Sought is the one among 9 crystals of space group P4mm whose density equals 6.165 g/cm³ within 0.200 g/cm³. Each candidate is calculated in turn with PET-OMAD-S using UPET. Below, each candidate appears with its known mean atomic mass.

| candidate | mean atomic mass (u) |
|---|---|
| MgTiO3 | 24.0 |
| ZnCu | 64.5 |
| Mg3Ag13 | 92.2 |
| Cu3Se2 | 69.7 |
| ZrTiPb2O6 | 64.9 |
| IrWMoO9 | 51.3 |
| Hf2Ge2SeS | 102.2 |
| TiAlCoCu | 49.3 |
| Ti2ZnN2 | 37.8 |

Earlier results for crystals of space group P4mm show that those with a higher mean atomic mass mostly also have a higher density. This guides the choice of candidates.

The search begins with Hf2Ge2SeS, which gives 9.629 g/cm³. This is too high, so a crystal with a lower mean atomic mass comes next: ZrTiPb2O6, whose mean atomic mass is 64.9 u. It gives 8.052 g/cm³. Too high. Moving to a lower mean atomic mass, the next choice is Ti2ZnN2 (37.8 u), which yields 4.329 g/cm³. According to a straight line through the last two results, the target corresponds to a mean atomic mass near 51.2 u. IrWMoO9, whose mean atomic mass of 51.3 u is closest among those left, yields 6.301 g/cm³. That is close enough to 6.165 g/cm³, so the search stops after four runs.